Among 11 crystals that contain vanadium, we look for one with a net spin moment per atom of 0.470 μB, to within 0.020 μB. Each candidate is calculated in turn, with PBEsol in VASP 6.6.1. The crystal structures had been relaxed beforehand, using PBE. For reference, these are the densities of states near the Fermi level of the candidates from earlier calculations.

| candidate | structure | DOS within 0.2 eV of the Fermi level (states/eV per atom) |
|---|---|---|
| LaV2AgO6 | P4/mmm | 0.3 |
| VCrO3 | R3c | 0.5 |
| Sr2VO4 | I4/mmm | 0.3 |
| TaV2MoO6 | R3 | 0.4 |
| VTeO | Cmmm | 0.8 |
| VO2 | P4_2/mnm | 0.5 |
| VMnB2O6 | R-3 | 0.5 |
| Nb4VN5 | C2/m | 0.5 |
| VPt3 | Cu3Au type | 1.1 |
| TiVO4 | Cmmm | 0.5 |
| V3Fe3Sn2 | P-6m2 | 0.8 |

Earlier results for crystals that contain vanadium show that those with a higher density of states near the Fermi level mostly have a larger net spin moment per atom. We use this to guide the choice. The first candidate is TaV2MoO6, and its net spin moment per atom comes out as 0.308 μB. Too low, so we move to a higher density of states near the Fermi level and try VCrO3 (0.5 states/eV per atom), which gives 0.200 μB. The rule of thumb fails for VCrO3, whose result moves away from the target. The density of states near the Fermi level is not everything, so the search goes on. Since the result is below the target, we pick VTeO, with a higher density of states near the Fermi level of 0.8 states/eV per atom. Result: 0.464 μB. That matches 0.470 μB within the tolerance, so this crystal is our answer.